The search covers 10 crystals of space group P4/mmm, with the goal of an elastic constant C11 of 187.2 GPa within 20.0 GPa. One candidate at a time is calculated with LDA, run in SIESTA. Previous calculations supply the mean nearest-neighbour distance of all candidates, as shown in the table below.

\begin{tabular}{lr}
\hline
candidate & mean nearest-neighbour distance (Å) \\
\hline
ZrTaC2 & 2.25 \\
ScAlN2 & 2.13 \\
ReMoO6 & 1.86 \\
ScGaN2 & 2.17 \\
ScBN2 & 2.07 \\
ScInN2 & 2.26 \\
AlPbS2F & 2.31 \\
BaSrH4 & 2.55 \\
HgCdTe2 & 2.98 \\
GaInSb2 & 2.93 \\
\hline
\end{tabular}

Earlier results for crystals of space group P4/mmm show that those with a larger mean nearest-neighbour distance mostly have a lower elastic constant C11. This trend guides the choice of the next candidate. The search starts with ScGaN2. Its calculated elastic constant C11 is 456.7 GPa. As the result exceeds the target, we turn to a crystal with a larger mean nearest-neighbour distance, namely BaSrH4 (2.55 Å), which yields 65.6 GPa. A straight line through the last two results puts the target at a mean nearest-neighbour distance of about 2.43 Å. Of the candidates left, AlPbS2F (2.31 Å) comes nearest, and it gave 178.9 GPa. The result falls within the tolerance, so this crystal is the one sought, found after three runs.